The question is at which biaxial strain in the (0001) plane the density of states near the Fermi level of ReSeS (P-3m1) reaches 0.84 states/eV per atom, within 0.02 states/eV per atom. Calculations with PBE in CP2K provide the answer. Before the calculations, the structures were relaxed with r2SCAN+D3(BJ). Only the settings 0, +1, +2 and +3 % can be examined, as the runs are restricted to these values.

The search begins at 0 %, where the value is 0.74 states/eV per atom.

With the first run placed at one end of the range of settings and its result too low, the remaining candidates all lay on one side, and the following run, at +1 %, gave 0.84 states/eV per atom.

That result falls within the tolerance, which brought the search to an end.